The aim is to find the biaxial strain in the (001) plane at which Al2AsP (P-4m2) has a minimum optical phonon frequency of 123.0 cm⁻¹, within 0.5 cm⁻¹. Method: PBE in VASP 6.6.1. Runs are possible only at the following settings: -2.4, -1.2, 0, +1.2 and +2.4 %.

At 0 % the result is 120.9 cm⁻¹. The result is too low, and a single run cannot tell which way to move. At +2.4 % it is 124.5 cm⁻¹.

By a straight line through the last two points, the target lies at about +1.4 %. +1.2 % is the nearest setting and gives 122.9 cm⁻¹. The result lies within the tolerance, so no further run is needed.